Which of 13 crystals of three elements has a Debye temperature of 428.6 K, within 30.0 K? The Debye temperature is calculated for one candidate at a time with PBE in Quantum ESPRESSO. Earlier calculations provide the mean nearest-neighbour distance for every candidate, as shown in the following table.

| candidate | mean nearest-neighbour distance (Å) |
|---|---|
| SnPb3Te4 (Pm-3m) | 3.26 |
| ScAlO3 (R3c) | 1.93 |
| Cs2PbF6 (Fm-3m) | 2.38 |
| HfTa3C4 (Pm-3m) | 2.26 |
| InB3N4 (P-43m) | 1.72 |
| CsMnF3 (cubic perovskite) | 2.37 |
| Si4GeC3 (P-43m) | 2.00 |
| ZrHfN2 (P-6m2) | 2.28 |
| B4PN3 (Cm) | 1.63 |
| KBiO3 (cubic perovskite) | 2.32 |
| GaInN2 (P-4m2) | 2.04 |
| AgHF2 (R-3m) | 1.49 |
| Ca3GeP (Pm-3m) | 2.91 |

Earlier results for crystals of three elements show that those with a larger mean nearest-neighbour distance mostly have a lower Debye temperature. The next candidate is chosen with this in mind.

The first candidate is Ca3GeP, with a calculated Debye temperature of 318.6 K. Because the value is too low, the search turns to Cs2PbF6, which has a smaller mean nearest-neighbour distance (2.38 Å). The calculation gives 111.0 K. The value for Cs2PbF6 went in the wrong direction, despite what the mean nearest-neighbour distance suggested. The mean nearest-neighbour distance alone does not fix the result, so the search carries on. Since the value is too low, a candidate with a smaller mean nearest-neighbour distance is chosen next. This is ScAlO3, whose mean nearest-neighbour distance is 1.93 Å, and its result is 763.8 K. The last two results, joined by a straight line, meet the target at a mean nearest-neighbour distance of about 2.16 Å. Of the remaining crystals, HfTa3C4 (2.26 Å) is closest. It gives 583.5 K. By a straight line through the two latest results, the target lies near a mean nearest-neighbour distance of 2.54 Å. So next is CsMnF3, at 2.37 Å: 307.7 K. From the last two points, a straight line predicts a mean nearest-neighbour distance of roughly 2.32 Å. The nearest remaining crystal is KBiO3, with 2.32 Å. It yields 421.4 K. With this result inside the tolerance, the crystal is identified, and the workflow stops after six runs.